Matching a desired volume per atom within crystals of space group Pm

The aim is to find, among 14 crystals of space group Pm, a crystal whose volume per atom is 17.6 Å³ within 0.7 Å³. Each candidate is calculated in turn with MACE-MPA-0 in MACE. Below, each candidate is listed with its known mean atomic mass.

| candidate | mean atomic mass (u) |
|---|---|
| Ni2PdPtSi4 | 66.40 |
| NbPt4MoSi6 | 94.81 |
| LiZnAl4Fe2Ni4 | 43.89 |
| MgZnCd2Se4 | 78.80 |
| NbCo3Ir3Mo | 117.79 |
| CdSnH2O4 | 37.14 |
| Ni4Pd4Si5Ge3 | 63.67 |
| Mg4ZnCdO6 | 30.92 |
| CoNiPd2Si4 | 55.35 |
| Al2Ga2SbP3 | 51.01 |
| CrInH2O4 | 29.10 |
| MgCd5Te6 | 112.66 |
| Pd3PtSi4 | 78.34 |
| CaHfCu7Hg3 | 105.43 |

Among crystals of space group Pm, a higher mean atomic mass mostly goes with a larger volume per atom. This is known from earlier results. We use it to choose the next candidate. The search starts with CdSnH2O4, which gives 10.6 Å³. The value lies below the target. The next choice is Ni4Pd4Si5Ge3, with a higher mean atomic mass of 63.67 u. It gives 14.0 Å³. A straight line through the last two results puts the target at a mean atomic mass of about 91.76 u. Of the remaining candidates, NbPt4MoSi6 comes nearest, with 94.81 u. It gives 15.0 Å³. This result is too low, so the next candidate should have a higher mean atomic mass. It is CaHfCu7Hg3, with a mean atomic mass of 105.43 u, and gives 17.1 Å³. The crystal therefore meets the target. No further candidates were examined.